The search covers 9 crystals with the fluorite structure. Target: a shear modulus of 31.0 GPa, within 1.0 GPa. Each candidate is calculated in turn, with PET-OMAD-S in UPET.

Earlier calculations give the formation energy of each candidate:

```
candidate  formation energy (eV/atom)
PdSn2                         -0.4417
PtGe2                         -0.3607
SiGe2                          0.3195
PtSn2                         -0.4788
CaCl2                         -2.4239
PdGe2                         -0.2763
ScH2                          -0.7656
PdSi2                         -0.2890
IrSn2                         -0.3136
```

For crystals with the fluorite structure, formation energy and shear modulus tend to move in opposite directions. Earlier results show a higher formation energy mostly paired with a lower shear modulus. This steers the choice. The first candidate is SiGe2. Its shear modulus comes out at 5.3 GPa. The value lies below the target. A candidate with a lower formation energy is needed. ScH2, at -0.7656 eV/atom, gives 58.3 GPa. A straight line through the last two results puts the target at a formation energy of about -0.2067 eV/atom. Of the remaining candidates, PdGe2 comes nearest, at -0.2763 eV/atom. It gives 6.9 GPa. A straight line through the last two results points to a formation energy of roughly -0.5057 eV/atom. Among those left, PtSn2 is nearest with -0.4788 eV/atom. Its result is 14.3 GPa. The search ends without a match. Based on the results so far and the rule that guided the search, the wanted crystal should have a formation energy between -0.7656 eV/atom and -0.4788 eV/atom. No untried candidate falls in that range. The closest result was that of PtSn2, at 14.3 GPa.